We search 8 crystals that contain gallium for a band gap of 1.5 eV, within 0.1 eV. Each candidate needs its own calculation. These use PBE+D3 in SIESTA.

Earlier calculations give the mean nearest-neighbour distance of every candidate. These values are listed below.

| candidate | mean nearest-neighbour distance (Å) |
|---|---|
| ZnGa2Te4 (I-42m) | 2.67 |
| Al2GaInP4 (P-42m) | 2.41 |
| AlGaO3 (R-3) | 1.90 |
| Ga2S3 (Cc) | 2.28 |
| Al3GaSb4 (P-43m) | 2.69 |
| RbGaS2 (C2/c) | 2.60 |
| Ga2In3Sb3As2 (R3m) | 2.69 |
| Al2Ga2As3P (Amm2) | 2.44 |

Earlier data on crystals that contain gallium help here. In these, the band gap is mostly smaller where the mean nearest-neighbour distance is larger. This tells us which candidate to try. First comes Al3GaSb4. The calculated band gap is 0.5 eV. We are below the target. Next is Al2Ga2As3P, with a smaller mean nearest-neighbour distance of 2.44 Å. Its result is 1.0 eV. A straight line through the last two results puts the target at a mean nearest-neighbour distance of about 2.19 Å. Of the remaining candidates, Ga2S3 comes nearest, with 2.28 Å. It gives 1.7 eV. Draw a straight line through the last two points. It meets the target at a mean nearest-neighbour distance of about 2.33 Å. We take Al2GaInP4, with 2.41 Å, which gives 1.5 eV. This crystal meets the tolerance. The search ends after four runs.